## Adjustment of pressure to set the density of Rb2SrSnIBr5 (Pmmm)

The pressure is sought at which Rb2SrSnIBr5 (Pmmm) has a density of 3.718 g/cm³, with a tolerance of 0.020 g/cm³. Calculations with PBEsol in VASP decide the question. Runs can be performed at 0, 0.5, 1 and 2 GPa, and at no other setting.

The search begins at 0 GPa, where the value obtained is 3.636 g/cm³. It is known that pressure raises the density. With the present value too low, the next run uses 1 GPa and gives 3.811 g/cm³. A straight line through the two most recent runs puts the target at roughly 0.47 GPa. The next run uses 0.5 GPa, the closest possible setting, and yields 3.727 g/cm³. At 0.5 GPa, with 3.727 g/cm³, the target of 3.718 g/cm³ is met after three runs.